Which biaxial strain in the (001) plane gives BaSrZrTiO6 (Pmm2) a band gap of 2.582 eV, within 0.010 eV? Each run is an r2SCAN calculation in the unnamed code. Only the settings 0, +1.5, +3 and +4.5 % are open for runs.

At 0 % the calculation gives 2.806 eV. The first run used a setting at one end of the available range, and its value came out too high. Only settings on one side remain, so the next run uses +3 %. It gives 2.654 eV. A straight line through the last two runs reaches the target at about +4.4 %. Nearest available setting: +4.5 %, giving 2.576 eV. This is within the tolerance, so the search ends.